The task is to find the biaxial strain in the (110) plane that puts the Fermi velocity of NaTl (Fd-3m) at 6.42 ×10⁵ m/s, with a tolerance of 0.02 ×10⁵ m/s. We calculate with PBE, using the unnamed code. The available settings are 0, +1, +2 and +3 %. There are no runs at any other setting.

First run, at 0 %: 6.65 ×10⁵ m/s.

Too high at an extreme setting means the search can only move one way. The next run uses +1 % and returns 6.54 ×10⁵ m/s.

A linear estimate from the last two runs gives about +2.1 %. The closest available setting is +2 %, and it gives 6.43 ×10⁵ m/s.

Inside the tolerance. The search finishes after three runs.